The task is to find the pressure at which GeSnO3 (Amm2) has a band gap of 1.44 eV. A deviation of 0.03 eV is allowed. Each run is a calculation with AM05, done in SIESTA 5.4.2. The runs can be done at 0, 2.5, 5 and 7.5 GPa. No other settings are possible.

We start at 0 GPa. The result is 0.87 eV. The first run used a setting at one end of the range, and its value is too low. Only settings on one side remain. The next run uses 2.5 GPa. It gives 1.07 eV. A linear estimate from the last two runs gives about 7.1 GPa. The nearest available setting is 7.5 GPa. There we get 1.46 eV. This value is close enough to the target of 1.44 eV. The search stops here.